Find the pressure for which the change in volume per atom of Si5Ge2C3 (I-4m2) is -2.09 %, to within 0.20 %. The change in volume per atom comes from PBE calculations in CP2K. The available settings are 1.5, 3, 4.5 and 6 GPa. There are no runs at any other setting.

First run, at 4.5 GPa: -3.21 %. 6 GPa next, since the result is too low and a single run shows no direction. It gives -4.17 %. On a straight line through the last two results, the target sits at about 2.7 GPa. At 3 GPa, the nearest setting, we get -2.20 %. That is within the tolerance, so the search stops here.